### GaInTe2 (P-6m2) and biaxial strain in the (0001) plane: a step-by-step search for a wanted mean nearest-neighbour distance

Our question is at what biaxial strain in the (0001) plane the mean nearest-neighbour distance of GaInTe2 (P-6m2) reaches 2.7015 Å, allowing a tolerance of 0.0008 Å. To answer it, we run calculations with PBE+D3(BJ) in GPAW. Only -0.8, 0, +0.8 and +1.6 % are available as settings for the runs, and any answer must be chosen from among them.

Our first calculation, at -0.8 %, yields 2.6843 Å. Since the result so far is too low and since stretching a crystal usually moves its atoms apart, the sensible next step is 0 %. Running it gives 2.6896 Å. If we draw a straight line through the two most recent results, it meets the target near +1.80 %. We therefore run at +1.6 %, the closest available setting, and get 2.7009 Å. The result lies within the tolerance, which means the search is finished. Reaching 2.7015 Å took three runs.